At what biaxial strain in the (111) plane does MgTe2 (Pa-3) reach a density of 4.990 g/cm³, to within 0.010 g/cm³? Calculations with MACE-MPA-0 in MACE can settle this. The choice is limited to -1.5, 0, +1.5 and +3 %, so any answer has to be one of those.

Starting at 0 %, the run gives 5.164 g/cm³. At this point the result is too high. The physics helps here: stretching a crystal usually lowers its density. So +3 % is the sensible next step, and it returns 4.993 g/cm³. This is within tolerance. The answer is +3 %, giving 4.993 g/cm³, found after two runs.